### Required share of Ga replaced by Al for a given density of Li2GaRh (F-43m)

This memo records a search for the share of Ga replaced by Al at which Li2GaRh (F-43m) reaches a density of 4.6 g/cm³, give or take 0.1 g/cm³. All runs use PBEsol in VASP. The settings open to me are 0, 25, 50, 75 and 100 %. Nothing in between can be run.

My first setting was 50 %, which gives 5.3 g/cm³. That is too high, and one run does not tell me which direction to go, so I tried 0 % next. It gives 6.0 g/cm³.

From the last two runs, a linear estimate points to about 100 %, so I chose 100 % as the nearest available setting. It gives 4.6 g/cm³. That is within tolerance, so I stopped there.